Problem: at which share of Te replaced by Se does the lattice parameter a of GeTe (R3m) reach 4.0994 Å, within 0.0100 Å? We answer this with calculations using PET-OMAD-S in UPET. The calculations are limited to the settings 0, 25, 50, 75 and 100 %.

A first calculation at 75 % yields 3.9582 Å.

We are below the target. To find the direction, we make a second run at 100 %. It yields 3.8962 Å.

From the last two points, a straight line predicts the target at roughly 18 %. We choose 25 %, which is closest. The result is 4.1029 Å.

This is within the tolerance. The search ends here.